For Zr3HfO8 (P-4m2), the goal is a minimum direct gap of 4.142 eV, with a tolerance of 0.005 eV. The setting to vary is the strain along [001] under uniaxial stress, and each run is a PBE calculation in Quantum ESPRESSO. The available runs cover 0, +1.2, +2.4 and +3.6 % and nothing in between.

At +1.2 %, the first calculation yields 4.175 eV. The value is above the target. One point gives no direction, so we try 0 % next and get 4.143 eV. With the target reached within the tolerance, no further runs are needed. In total the search took two runs.